The target is a maximum zone-centre phonon frequency without LO shift of 334 cm⁻¹, within 9 cm⁻¹. There are 9 crystals of space group P-62m that contain iridium to choose from. Candidates are calculated one by one, using PBEsol in the unnamed plane-wave code.

Each candidate's mean nearest-neighbour distance comes from an earlier calculation. The table gathers these values.

| candidate | mean nearest-neighbour distance (Å) |
|---|---|
| Ti3In3Ir2 | 2.7316 |
| Zr3Al3PdIr2 | 2.6565 |
| Sc3Al3Ga2Ir | 2.6470 |
| ThInIr | 2.8788 |
| ThCdIr | 2.8641 |
| HfIrSi | 2.5489 |
| Al2Ir | 2.5693 |
| ThZnIr | 2.7720 |
| ScIrSb | 2.7209 |

For crystals of space group P-62m that contain iridium, earlier results link two properties. When the mean nearest-neighbour distance is larger, the maximum zone-centre phonon frequency without LO shift is mostly lower. The search follows this trend.

1. The first candidate is ThCdIr. Its maximum zone-centre phonon frequency without LO shift comes out at 176 cm⁻¹.
2. Too low. The next candidate needs a smaller mean nearest-neighbour distance. That is Sc3Al3Ga2Ir, at 2.6470 Å. Its result is 382 cm⁻¹.
3. Use a straight line through the two latest results. It suggests a mean nearest-neighbour distance of about 2.6976 Å. The nearest candidate left is ScIrSb, at 2.7209 Å. It gives 258 cm⁻¹.
4. Draw a straight line through the last two results. It reaches the target near a mean nearest-neighbour distance of 2.6756 Å. The closest remaining candidate is Zr3Al3PdIr2, with 2.6565 Å. Its result is 330 cm⁻¹.

This is the crystal we were looking for.